Search over pressure for a chosen density of states near the Fermi level of InBSb2 (P3m1)

The aim was to find the pressure at which the density of states near the Fermi level of InBSb2 (P3m1) reached 0.457 states/eV per atom, within 0.009 states/eV per atom. This was determined by calculations with PBE in the unnamed code. At no setting other than 0, 1.5, 3, 4.5 and 6 GPa was a run possible.

A first calculation at 0 GPa yielded 0.268 states/eV per atom. The first run, at an extreme setting, had fallen short of the target. With only one direction open, 3 GPa came next. Its result was 0.275 states/eV per atom. The direction was right but the step too short, and a run further on, at 4.5 GPa, followed, giving 0.290 states/eV per atom. The last step had gone the right way but not far enough, so the next run was made further on, at 6 GPa. It gave 0.456 states/eV per atom. The result lay within the tolerance around the target of 0.457 states/eV per atom, so no further run was made.